Goal of this search: a maximum atomic spin moment of 1.407 μB for V3Mn3Sn2 (Pm), with a tolerance of 0.010 μB. The setting varied is strain along [010] under uniaxial stress. Calculations use LDA in VASP. Structure relaxation was done separately, with PBEsol. Each run must use one of the listed settings. These are -2, -1, 0, +1 and +2 %.

First try: 0 %. This gives 1.331 μB.

Too low, then. With one run, the direction is not yet clear. We try -2 % next and get 1.279 μB.

Draw a straight line through the last two results. It hits the target at about +2.9 %. We run the nearest setting, +2 %, and get 1.430 μB.

By a straight line through the last two points, the target lies at about +1.4 %. The run at +1 %, the nearest setting, gives 1.373 μB.

Between +1 % and +2 % lies the target, 1.407 μB. These two settings are neighbours. Yet neither result is within the tolerance. The nearer one is +2 %, giving 1.430 μB. Drawing a straight line between them, the target is reached at about +1.6 %.